Search over biaxial strain in the (100) plane for the target volume per atom of WMo (Cmmm)

At which biaxial strain in the (100) plane does the volume per atom of WMo (Cmmm) come to 16.311 Å³, within 0.020 Å³? Calculations with EAM in LAMMPS 22 Jul 2025 answer this. Runs are available only at the following settings: 0, +0.8, +1.6 and +2.4 %.

At 0 %, the first result is 15.845 Å³. Stretching a crystal usually gives it more volume. With the value too low, this points to +0.8 % as the next setting. Result: 16.000 Å³.

A straight line through the last two runs reaches the target at about +2.41 %. The nearest available setting is +2.4 %, which gives 16.319 Å³. This is within tolerance of the target, and the search ends.